To find which of 15 films that contain germanium reaches a work function of 4.500 eV within 0.040 eV, the candidates are calculated in turn with r2SCAN in VASP 6.6.1.

Previous calculations have determined the mean nearest-neighbour distance of each candidate. These values are collected in the table below.

```
candidate,crystal structure,film,mean nearest-neighbour distance (Å)
PtGe(001),Pnma,9.1 Å,2.48
TiNiGe2(100),Pmn2_1,5.8 Å,2.48
TiGe2(001),Fddd,13.1 Å,2.61
SrPd2Ge2(100),I4/mmm,8.7 Å,2.62
Ni2SiGe(010),Pmc2_1,16.9 Å,2.28
PdGe(010),Pnma,5.3 Å,2.47
TiNbSi3Ge(100),C2,4.2 Å,2.56
NiPtSiGe(010),P2_1/m,3.5 Å,2.27
CoNiSiGe(010),Pmc2_1,11.6 Å,2.26
GeC(001),rock salt,15.2 Å,2.15
MoSiGe(010),Fdd2,11.0 Å,2.50
GeSn(100),C2/m,10.8 Å,2.65
TiNiGe(010),Pnma,5.6 Å,2.39
Ti2SiGe(100),C2/m,8.7 Å,2.63
NiRu2Si2Ge(110),P4/mmm,4.2 Å,2.43
```

For films that contain germanium, earlier results indicate that the work function is mostly smaller where the mean nearest-neighbour distance is larger. The search uses this to decide which candidate to try. Starting with GeSn(100), the calculated work function is 4.380 eV. The last result falls short of the target, so TiGe2(001) is calculated next, with a smaller mean nearest-neighbour distance of 2.61 Å. It gives 4.183 eV. The value for TiGe2(001) went in the wrong direction, despite what the mean nearest-neighbour distance suggested. The mean nearest-neighbour distance alone does not fix the result, so the search carries on. Because the value is too low, the search turns to PdGe(010), which has a smaller mean nearest-neighbour distance (2.47 Å). The calculation gives 4.520 eV. The search is complete after three runs, because this crystal matches the target within the tolerance.